I searched for the share of Te replaced by S that gave ZnTe (zinc blende) a density of 5.0 g/cm³ within 0.1 g/cm³, calculating each setting with Stillinger-Weber in LAMMPS. The set of settings open to calculation was 0, 25, 50, 75 and 100 %, and nothing else.

My first run was at 0 %. It gave 5.6 g/cm³.

The result from the first run, made at an end setting, was too high. Because no setting existed past that end, the search could only continue in one direction, and 50 % gave 5.0 g/cm³. That was within the tolerance of the target, so the search stopped there.